**Search for the share of P replaced by As that gives AlP (zinc blende) a target lattice parameter a**

At which share of P replaced by As does AlP (zinc blende) have a lattice parameter a of 5.5626 Å? A deviation of up to 0.0100 Å is accepted. The search uses PET-OMat-S calculations run in UPET 0.3.1. Runs are possible only at the following settings: 0, 25, 50, 75 and 100 %.

A first run at 50 % gives 5.6169 Å. The result lies above the target. The direction of change is not yet known. A second run follows at 100 %. It gives 5.7329 Å. A straight line through the last two runs reaches the target at about 27 %. The nearest available setting is 25 %. It gives 5.5614 Å. This matches the target of 5.5626 Å closely enough. The search ends.